Calculations with PBEsol in VASP were run for Al3B3SbP2N3 (P31m) to find the biaxial strain in the (0001) plane giving a minimum direct gap of 0.537 eV, within 0.005 eV. Runs could be carried out only at -0.75, 0, +0.75 and +1.5 %.

The search began with a run at 0 % and a result of 0.508 eV.

This came out too low, but one run alone did not show the direction, so a second run followed at −0.75 %, giving 0.539 eV.

This was within the tolerance, and the search ended there.

An interpolation between the runs gave about −0.702 % as the setting for exactly 0.537 eV.